## Matching a required lattice parameter c of RuO4 (C2/c) through the pressure

The aim of this part was to find the pressure at which the lattice parameter c of RuO4 (C2/c) reached 8.09 Å, within 0.02 Å. To answer this, calculations were run with r2SCAN+D3(BJ) in VASP. Because runs were possible at 0, 1.5, 3 and 6 GPa only, the search was restricted to this set of settings.

The first run, at 0 GPa, gave 8.27 Å. At this point the value was too high. From physics, pressure usually shortens the lattice parameters. Following this, 1.5 GPa was run next and gave 8.08 Å. This met the target of 8.09 Å within the tolerance, so the search was complete. Interpolating between the runs, exactly 8.09 Å would have been reached at about 1.42 GPa.